At which share of Mg replaced by Zn does the mean nearest-neighbour distance of MgO (rock salt) reach 2.0975 Å, within 0.0010 Å? LDA calculations in GPAW 26.7.0 answer this. Calculations are limited to the settings 0, 25, 50, 75 and 100 %.

Starting point: 25 %, giving 2.0874 Å.

Too low. With a single point the direction is unknown, so we try 75 %, which gives 2.0976 Å.

The result is close enough to 2.0975 Å, and the search ends here.

For exactly 2.0975 Å, interpolation between the runs suggests about 74.5 %.